The task is to find the share of Mo replaced by W that brings the density of MoN (P6_3/mmc) to 9.30 g/cm³ within 0.40 g/cm³. I use PBEsol in the unnamed code for each run. I can only carry out calculations at 0, 12.5, 62.5, 87.5 and 100 % and at no other setting.

My first calculation is at 100 %, and the result is 16.47 g/cm³.

Starting from the extreme setting gave a value that is too high, so I move inward to 62.5 %. The result is 13.81 g/cm³.

Since the last step helped but did not reach the target, I go further, to 12.5 %. The result is 10.22 g/cm³.

The result improved but is not there yet, so I continue in the same direction to 0 %, finding 9.31 g/cm³.

I am now within the tolerance of the target and stop after four runs.